Matching a set value of substitution energy in a screen of lithium-doped crystals

The aim was to identify, among 10 lithium-doped crystals, a crystal whose substitution energy equals 8.886 eV to within 0.400 eV. Calculations at the HSE06 level were run with the unnamed plane-wave code for one candidate at a time.

The candidates are listed below together with their change in volume per atom, taken from earlier calculations.

<table>
<tr><th>candidate</th><th>crystal structure</th><th>defect</th><th>change in volume (%)</th></tr>
<tr><td>Pd2Si</td><td>P-62m</td><td>Li-doped, cell of 27 atoms</td><td>−0.553</td></tr>
<tr><td>WSi2</td><td>I4/mmm</td><td>Li-doped, cell of 27 atoms</td><td>0.064</td></tr>
<tr><td>PbTiO3</td><td>P4mm</td><td>Li-doped, cell of 30 atoms</td><td>1.918</td></tr>
<tr><td>SrTiO3</td><td>I4/mcm</td><td>Li-doped, cell of 40 atoms</td><td>1.146</td></tr>
<tr><td>GeO2</td><td>P3_121</td><td>Li-doped, cell of 27 atoms</td><td>4.094</td></tr>
<tr><td>SrCu2O3</td><td>Cmmm</td><td>Li-doped, cell of 36 atoms</td><td>−0.354</td></tr>
<tr><td>IrO2</td><td>P4_2/mnm</td><td>Li-doped, cell of 24 atoms</td><td>−1.053</td></tr>
<tr><td>AlRu</td><td>CsCl type</td><td>Li-doped, cell of 32 atoms</td><td>−0.391</td></tr>
<tr><td>In2O3</td><td>R-3c</td><td>Li-doped, cell of 30 atoms</td><td>0.327</td></tr>
<tr><td>BiFeO3</td><td>R3c</td><td>Li-doped, cell of 40 atoms</td><td>−2.111</td></tr>
</table>

Earlier results for lithium-doped crystals show that those with a larger change in volume per atom mostly have a higher substitution energy. This is used to guide the choice of candidates.

For Li-doped AlRu, calculated first, the result was 3.201 eV. Since the last result was too low, a candidate with a larger change in volume per atom was taken. For Li-doped PbTiO3 (1.918 %), 8.798 eV was obtained. This crystal meets the tolerance and is recorded as the result of the search, which required two runs.